### A search over the strain along [001] under uniaxial stress for a target density of MnCoNi2 (Pmmm)

At which strain along [001] under uniaxial stress does MnCoNi2 (Pmmm) attain a density of 8.53 g/cm³ within 0.01 g/cm³? I address this question with MEAM in LAMMPS. For this question I was limited to -4.5, -3, -1.5 and 0 %.

My first run, at -3 %, gives 8.59 g/cm³. At this point my result was too high. It is known that stretching a crystal usually lowers its density, so the next setting I chose was -1.5 %, and it yielded 8.53 g/cm³. This is close enough to 8.53 g/cm³ to meet the tolerance, and I stopped there.